**Searching crystals of space group P3m1 for a target maximum atomic spin moment**

Which of 10 crystals of space group P3m1 has a maximum atomic spin moment of 3.0 μB, within 0.1 μB? Each candidate is calculated in turn. The calculations use RPBE in SIESTA 5.4.2. Before these calculations, the structures had been relaxed with PBEsol. The table below shows the density of states near the Fermi level for each candidate. These values come from earlier calculations.

```json
[
  {"candidate": "NiCuAg", "DOS within 0.2 eV of the Fermi level (states/eV per atom)": 0.6},
  {"candidate": "CoNiPd", "DOS within 0.2 eV of the Fermi level (states/eV per atom)": 1.2},
  {"candidate": "MnSnBiN", "DOS within 0.2 eV of the Fermi level (states/eV per atom)": 0.5},
  {"candidate": "MgCo3O4", "DOS within 0.2 eV of the Fermi level (states/eV per atom)": 0.6},
  {"candidate": "MnSnAsN", "DOS within 0.2 eV of the Fermi level (states/eV per atom)": 0.3},
  {"candidate": "CoNiCu", "DOS within 0.2 eV of the Fermi level (states/eV per atom)": 1.0},
  {"candidate": "MnSnPN", "DOS within 0.2 eV of the Fermi level (states/eV per atom)": 0.5},
  {"candidate": "MgCu3O4", "DOS within 0.2 eV of the Fermi level (states/eV per atom)": 0.9},
  {"candidate": "AlCoRh", "DOS within 0.2 eV of the Fermi level (states/eV per atom)": 0.9},
  {"candidate": "CoCuAg", "DOS within 0.2 eV of the Fermi level (states/eV per atom)": 0.8}
]
```

Among crystals of space group P3m1, a higher density of states near the Fermi level mostly goes with a smaller maximum atomic spin moment. Earlier results show this. The choice of candidate follows from it.

NiCuAg is calculated first. Its maximum atomic spin moment is 0.2 μB. The result is too low. Next comes MnSnAsN, with a lower density of states near the Fermi level of 0.3 states/eV per atom. Its value is 3.0 μB. The match is found. The search ends here, after two runs.